Using PBEsol in VASP, we determine the pressure at which ZnO (wurtzite) attains a volume per atom of 11.56 Å³, to within 0.03 Å³. We compute this quantity only at 0, 2, 4 and 8 GPa.

The first run, at 0 GPa, gives 11.86 Å³. Because pressure lowers the volume per atom and the present value is too high, we choose 4 GPa as the next setting. It gives 11.56 Å³. The result meets the tolerance, and no further runs are needed.